The goal is a band gap of 0.786 eV for W2Mo2TeSe7 (Cm), with a tolerance of 0.007 eV, and the setting we vary is the biaxial strain in the (100) plane. Each run is an rVV10 calculation in the unnamed code. We can only run the calculation at a fixed set of settings, namely -0.75, 0, +0.75 and +1.5 %.

Starting at 0 %, the result is 0.808 eV. The result is too high. To find out which direction helps, we make a second run at −0.75 %, which comes out at 0.831 eV. A straight line through the last two results hits the target at roughly +0.72 %. The nearest setting to that is +0.75 %, which gives 0.786 eV. Since this is within the tolerance of the target value, there is no need for another run.